At which pressure does Cu2O (Pn-3m) have a band gap of 0.90 eV, within 0.01 eV? To find out, we run r2SCAN calculations in GPAW 26.7.0 at several settings. Here the available settings are 0, 4, 8 and 16 GPa, and results exist for no others.

The first run, at 0 GPa, gives 0.77 eV.

We started at one end of the available settings, and the value there is too low. Only the settings on the opposite side can help, so the next run uses 8 GPa and yields 0.90 eV.

Since this lies within the tolerance of the target value, we stop here, having made two runs in total.